# A worked search: matching a target work function among films with (0001) faces

Our question: among 15 films with (0001) faces, which one has a work function of 4.492 eV, to within 0.090 eV? Each candidate is calculated separately with r2SCAN in VASP.

Here is the mean nearest-neighbour distance for each candidate, as found in earlier calculations.

```
candidate       crystal structure    film  mean nearest-neighbour distance (Å)
BaSr4(0001)                  R-3m  17.2 Å                               4.2554
B(0001)                      R-3m   4.2 Å                               1.7039
NbSi2(0001)                P6_222   4.4 Å                               2.5704
Ti3N2(0001)                  R-3c   4.8 Å                               1.9433
TaGe2(0001)                P6_222   9.0 Å                               2.5814
NbMo3(0001)                  R-3m   5.5 Å                               2.5470
ScSn3(0001)              P6_3/mmc  11.3 Å                               3.1178
Ru(0001)                      hcp  12.9 Å                               2.5908
BaPb3(0001)                  R-3m  22.9 Å                               3.3719
MoSi2(0001)                P6_222   6.6 Å                               2.5121
Al4CoIr2(0001)               R-3m  13.3 Å                               2.4847
AgAu2(0001)             CdI2 type  21.1 Å                               2.8926
V3S4(0001)                 P6_3/m   4.8 Å                               2.2599
Ni3S2(0001)                   R32   4.7 Å                               2.1748
Sb(0001)                     R-3m   7.4 Å                               2.9303
```

For films with (0001) faces, earlier results suggest that a larger mean nearest-neighbour distance usually goes with a smaller work function. This helps us decide which candidate to try.

1. To begin, we take BaSr4(0001), which gives 2.571 eV.
2. To bring the value up toward the target, we try TaGe2(0001), with a smaller mean nearest-neighbour distance of 2.5814 Å. The result is 4.405 eV.

We are now close enough to the target of 4.492 eV, and this crystal is the one we wanted.